The biaxial strain in the (0001) plane at which GeSn2Te3 (P-3m1) reaches a desired strain normal to the plane

At which biaxial strain in the (0001) plane does the strain normal to the plane of GeSn2Te3 (P-3m1) reach -1.1 %, within 0.2 %? Calculations with MACE-MPA-0 in MACE answer this. We can compute the crystal only at -2, -1, +1 and +2 %.

Starting at -1 %, we get 1.0 %. The current value is too high. It is known that a crystal that is stretched in a plane usually gets thinner across it, so the search shifts to +1 % and finds -1.1 %. That meets the target of -1.1 % within the tolerance, so no further runs are needed.